To find the pressure at which Al2GaAs2P (P3m1) attains a volume per atom of 21.8 Å³, within 0.1 Å³, we performed a series of GFN1-xTB calculations with tblite. Since runs are possible only at 0, 1.5, 3, 4.5 and 6 GPa, the answer is restricted to these values.

Starting at 4.5 GPa, we obtain 20.8 Å³. It is known that pressure lowers the volume per atom. As the current result was too low, this pointed to 1.5 GPa as the next setting, and the run there gave 21.6 Å³. Although the change went the right way, it was too small, and the next calculation was therefore made further on, at 0 GPa. It yields 22.1 Å³. The search ended without a suitable setting. The results for the neighbouring settings 0 GPa and 1.5 GPa bracket the target of 21.8 Å³, but neither lies within the tolerance. The closer of the two is 1.5 GPa, at 21.6 Å³, and linear interpolation between them places the target at about 0.9 GPa.